Question: which of 11 crystals that contain aluminium has a band gap of 2.949 eV, within 0.100 eV? Band gap was calculated one candidate at a time with PBE in CP2K 2026.2.

Candidates with their known mean atomic mass:

| candidate | structure | mean atomic mass (u) |
|---|---|---|
| ScAl3O6 | Pm | 22 |
| Nb2AlC | P6_3/mmc | 56 |
| Mn2AlO4 | I4_1/amd | 29 |
| Al4GaSbAs4 | R3m | 60 |
| AlWCO | P3m1 | 60 |
| Ti3AlGe | Pm-3m | 49 |
| ScAl2FeO6 | P-3m1 | 25 |
| Al3Cu2Ru | Fmm2 | 52 |
| Al3InO6 | Cm | 29 |
| Al4Bi2O9 | Pbam | 45 |
| LiAlSn2P4 | I-4 | 49 |

For crystals that contain aluminium, previous results show a trend: higher mean atomic mass, mostly smaller band gap. The choice of candidates follows it.

Starting with Nb2AlC, the band gap comes out as 0.000 eV. That is below target. Next is ScAl3O6, with a lower mean atomic mass of 22 u. Result: 2.970 eV. This crystal meets the target within the tolerance. Total: two runs.